## Screening of crystals of space group Pm that contain selenium for a target band gap

Among 12 crystals of space group Pm that contain selenium, which one reaches a band gap of 0.62 eV within 0.09 eV? HSE06@PBE calculations in GPAW test one candidate at a time. The crystal structures were relaxed with PBEsol beforehand. The mean atomic mass of each candidate is already known:

| candidate | mean atomic mass (u) |
|---|---|
| Cd3HgSe4 | 106.71 |
| Cd2SeSO6 | 43.18 |
| Ge6Te2Se3S | 80.00 |
| Zn3CdSe2S2 | 66.33 |
| Zr3HfSe8 | 90.33 |
| ZnCdSeS | 72.21 |
| Cd2SeS | 83.96 |
| ZnSnSe2 | 85.51 |
| Zn3CdSeS3 | 60.46 |
| Na2Sb2TeSe3 | 81.75 |
| Mg3CdTe2Se2 | 74.81 |
| Mg4Te3Se | 69.87 |

Earlier results for crystals of space group Pm that contain selenium show that those with a higher mean atomic mass mostly have a smaller band gap. This guides the choice among the candidates.

The search starts with Zn3CdSeS3, which gives 2.71 eV. Since the value lies above the target, ZnSnSe2 is chosen next for its higher mean atomic mass of 85.51 u. It yields 0.59 eV. Its result meets the target of 0.62 eV within the tolerance, and the search among the crystals ends.